**BaSnO3 (cubic perovskite): strain along [111] under uniaxial stress required for a target minimum direct gap**

For BaSnO3 (cubic perovskite), the aim is a minimum direct gap of 3.735 eV, within 0.002 eV, by adjusting the strain along [111] under uniaxial stress. Each run is calculated with PBE0@PBE in GPAW. Structural relaxation had been carried out separately, with PBEsol. Runs could be performed at -1, -0.5, 0, +0.5 and +1 % and at no other settings.

The search starts at 0 %, which gives 3.729 eV. With the value too low and only one run so far, a second run at +0.5 % is needed. It yields 3.683 eV.

The last step went the wrong way, so the next run is at -0.5 %, on the other side. It gives 3.739 eV. The search ends without a match. The settings -0.5 % and 0 % are neighbours whose results bracket the target of 3.735 eV, though both miss the tolerance. The closest result is that of -0.5 %, at 3.739 eV, and a linear estimate puts the target at about -0.30 %.